The question is which biaxial strain in the (001) plane brings the minimum direct gap of Bi2Sb2Te3S3 (R3m) to 0.38 eV, within 0.01 eV. Each run uses PBE+D3(BJ) in Quantum ESPRESSO 7.5. The search is limited to runs at 0, +1, +2 and +3 %.

The search starts at 0 % and gets 0.43 eV. The first run used the extreme setting and gave a value that is too high, so only settings on one side remain. The next is +2 %, which gives 0.35 eV. The last two runs, joined by a straight line, point to about +1.2 %. +1 % is the closest available and gives 0.38 eV. The result lies within tolerance, and the search is complete after three runs.